# Screening crystals that contain vanadium by density of states near the Fermi level

Which of 10 crystals that contain vanadium has a density of states near the Fermi level of 1.482 states/eV per atom, within 0.040 states/eV per atom? The density of states near the Fermi level is calculated with PW91 in SIESTA, one candidate at a time. For every candidate, earlier calculations provide the mean nearest-neighbour distance, listed below.

```
candidate	structure	mean nearest-neighbour distance (Å)
VPF	Cmmm	2.151
VCo2MoP4	P-6m2	2.315
Ti4VCN4	R3m	2.108
TiVSi4	F222	2.509
VAlC2	R-3m	2.097
TiVCN	R3m	2.095
V3Ga	Cmmm	2.612
V2SiGe	Pmmm	2.516
V3Si	Pm-3n	2.429
Ti2V	P-6m2	2.642
```

In earlier results for crystals that contain vanadium, a higher density of states near the Fermi level mostly came with a larger mean nearest-neighbour distance, so the mean nearest-neighbour distance serves as a guide.

We start with V3Ga. Its density of states near the Fermi level comes out at 1.137 states/eV per atom.

The result is below the target. Moving to a larger mean nearest-neighbour distance, we try Ti2V (2.642 Å), which gives 1.454 states/eV per atom.

That is a match, which ends the search after two runs.